Hf2CN (R-3m): choosing the strain along [100] under uniaxial stress to reach a target density

For Hf2CN (R-3m), we search for the strain along [100] under uniaxial stress that brings the density to 13.077 g/cm³ within 0.006 g/cm³. Each run is a PBE calculation in VASP. Keep in mind that calculations can be run only at -0.5, 0, +0.5 and +1 %, so the answer has to be one of these settings.

The search begins at 0 %, with a result of 13.114 g/cm³.

The result so far is too high, and stretching a crystal usually lowers its density. On that basis the search continues with +0.5 %, which returns 13.077 g/cm³. That is close enough to the target of 13.077 g/cm³, and the search stops after two runs.